### Finding the strain along [001] under uniaxial stress that gives ZrMoO4 (P2_1) a set density

Goal: a density of 6.347 g/cm³ ± 0.006 g/cm³ for ZrMoO4 (P2_1), by varying the strain along [001] under uniaxial stress. Calculations: PET-OMAD-S, UPET. Runs can be made at 0, +1.5, +3 and +4.5 % only.

A first run at 0 % yields 6.428 g/cm³.

So far the value is too high, and stretching a crystal usually lowers its density. This points to +3 %, giving 6.358 g/cm³.

Not far enough yet. Further on, at +4.5 %, the result is 6.330 g/cm³.

Result: no setting found. 6.347 g/cm³ falls between the values for +3 % and +4.5 %. Closest: +3 % (6.358 g/cm³). Straight-line estimate: about +3.6 %.